Among 13 films that contain sulfur, we look for a surface energy of 0.441 J/m² with a tolerance of 0.010 J/m². The surface energy of each candidate is calculated with PBE in SIESTA 5.4.2, one at a time. Earlier calculations give the mean nearest-neighbour distance of each candidate, as listed below.

```
candidate,crystal structure,film,mean nearest-neighbour distance (Å)
NiS(11-20),NiAs type,5.1 Å,2.252
PtTeS(11-20),P3m1,3.8 Å,2.349
TiSnS4(110),Imma,10.2 Å,2.411
Na2S(110),antifluorite,11.6 Å,2.803
KCrS2(11-20),R-3m,5.4 Å,2.508
LiCuS(11-20),P6_3/mmc,7.8 Å,2.315
Pb2TeS(110),P4/mmm,9.5 Å,3.027
TiS2(001),Fd-3m,4.8 Å,2.304
Cd2SeS(11-20),R-3m,4.0 Å,2.547
Pb2SeS(11-20),R-3m,8.6 Å,2.827
PbSnS2(10-10),R-3m,3.6 Å,2.642
KMnS2(001),C2/c,12.2 Å,2.460
ZnS(110),zinc blende,11.6 Å,2.337
```

Earlier results for films that contain sulfur show that those with a larger mean nearest-neighbour distance mostly have a lower surface energy. This rule guides the choice of the next candidate.

First, ZnS(110) is calculated. The result is a surface energy of 0.493 J/m².

Too high. Following the rule of thumb, we pick KMnS2(001), with a larger mean nearest-neighbour distance of 2.460 Å. The result is 0.561 J/m².

For KMnS2(001), the value went the wrong way, contrary to the rule of thumb. This shows that the mean nearest-neighbour distance is not the only factor. We continue. To lower the result, we choose a larger mean nearest-neighbour distance. The candidate PbSnS2(10-10) (2.642 Å) gives 0.466 J/m².

The result is above the target. The next choice is a crystal with a larger mean nearest-neighbour distance: Na2S(110), at 2.803 Å. It gives 0.441 J/m².

This crystal meets the target of 0.441 J/m² within the tolerance. The search ends here, after four runs.